Which biaxial strain in the (0001) plane gives InBSbP (R3m) a volume per atom of 21.818 Å³, within 0.100 Å³, is determined here by calculations with vdW-DF-C09 in SIESTA. Runs could be performed at -1.5, 0, +1.5 and +3 % and at no other settings.

The first run, at 0 %, gives 22.118 Å³.

Here the value was too high, and stretching a crystal usually gives it more volume. The next setting chosen on that basis was -1.5 %, giving 21.589 Å³. The search therefore ends without a match. Its closest result is 21.589 Å³, obtained with -1.5 %. The target of 21.818 Å³ lies between the results for -1.5 % and 0 %, and a straight line through them would reach it at roughly -0.9 %.